## The mean nearest-neighbour distance of crystals of three elements: a search for a set value

Which of 11 crystals of three elements has a mean nearest-neighbour distance of 2.6853 Å, within 0.0400 Å? We calculate the mean nearest-neighbour distance for one candidate at a time, with SevenNet-l3i5 in SevenNet 0.13.0.

The known values of the mean atomic mass are these:

| candidate | structure | mean atomic mass (u) |
|---|---|---|
| PNO | I2_12_12_1 | 20.33 |
| BaGaCu2 | R-3m | 83.54 |
| FeTeS | Pmn2_1 | 71.83 |
| NbW2Mo2 | Cm | 130.50 |
| CsHfSb | P4/nmm | 144.39 |
| Nb4InC3 | P6_3/mmc | 65.31 |
| Ba2TeS | P4/mmm | 108.58 |
| LiMg2Au | R-3m | 63.13 |
| MnRu2Si | Heusler | 71.29 |
| AlCoCu2 | Cmmm | 53.25 |
| K2AgF4 | C2/m | 37.44 |

The mean atomic mass helps us here. In earlier results for crystals of three elements, crystals with a higher mean atomic mass mostly also had a larger mean nearest-neighbour distance.

First we calculate MnRu2Si. Its mean nearest-neighbour distance is 2.5649 Å.

The value is below the target. Next comes BaGaCu2, whose mean atomic mass is higher at 83.54 u. The result is 2.6819 Å.

This crystal meets the target of 2.6853 Å. The search ends after two runs.